This search targets a lattice parameter a of 4.5705 Å, within 0.0100 Å, for CaO (rock salt), varying the pressure. All runs use PBE+D3(BJ) in VASP. Runs can be performed at 0, 5, 10, 15 and 20 GPa, and at no other setting.

Starting at 15 GPa, the calculation returns 4.6175 Å.

It is known that pressure usually shortens the lattice parameters. As the value was too high, the search moved to 20 GPa, and the result was 4.5760 Å.

This meets the target within the tolerance. In total, two runs were needed.